We want the minimum direct gap of W3MoSe8 (single layer) to come to 1.508 eV, give or take 0.010 eV, and we look for the biaxial strain in its plane that does this. Each run is a PBEsol calculation in VASP 6.6.1. Only 0, +1, +2 and +3 % can be chosen as settings for a run.

Our first calculation is at 0 %. It gives 1.585 eV. The first run used a setting at one end of the range, and its value came out too high. That leaves only settings on one side, so the next run uses +2 %, which gives 1.411 eV.

The linear estimate from the two latest results is about +0.9 %. The closest setting to that is +1 %, which gives 1.511 eV. This matches the target of 1.508 eV within the tolerance, so the search stops after three runs.

For reference, all of these runs are collected here in the order they were carried out.

```
strain (%),minimum direct gap (eV)
0,1.585
2,1.411
1,1.511
```